Biaxial strain in the (0001) plane required for a target volume per atom of Pd3Sn (P-6m2)

At which biaxial strain in the (0001) plane does the volume per atom of Pd3Sn (P-6m2) reach 16.544 Å³, within 0.030 Å³? Calculations with LDA in VASP 6.6.1 answer this. The accessible settings are limited to -1.2, 0, +1.2 and +2.4 %.

Starting at 0 % gives 16.191 Å³. So far the value is too low, and stretching a crystal usually gives it more volume. This points to +2.4 %, which gives 16.545 Å³. The result is within the tolerance, so the search stops here, after two runs.